# Among crystals that contain caesium: finding a crystal with a given volume per atom

Among 11 crystals that contain caesium, we looked for one with a volume per atom of 16.76 Å³, within 0.40 Å³. The volume per atom was calculated with PBE+U in VASP, candidate by candidate.

The mean atomic mass was already known for every candidate. It is listed below.

| candidate | mean atomic mass (u) |
|---|---|
| Cs6FeNiO5 (Cm) | 76 |
| Cs2RbMnO3 (P2_12_12_1) | 65 |
| CsNa7Fe2O6 (C2/m) | 31 |
| Cs2RbCoO3 (P2_13) | 65 |
| Cs4CdCo3F12 (C2) | 52 |
| Cs2Ti4Cr2O13 (C2/m) | 37 |
| Cs3Mn2F9 (P6_3/mmc) | 49 |
| CsLi2FeO3 (Pmmn) | 36 |
| CsCrAlO4 (Imm2) | 39 |
| Cs2Cr2P2O7 (Imm2) | 42 |
| Cs2LiCr3F12 (R-3m) | 36 |

Among crystals that contain caesium, a higher mean atomic mass had mostly gone with a larger volume per atom in earlier results. We used this to choose. We started with Cs2RbCoO3. It gave 27.05 Å³. The result was above the target. We chose CsNa7Fe2O6, whose mean atomic mass was lower at 31 u. It gave 17.00 Å³. This was the one. It met the target of 16.76 Å³, and the search ended after two runs.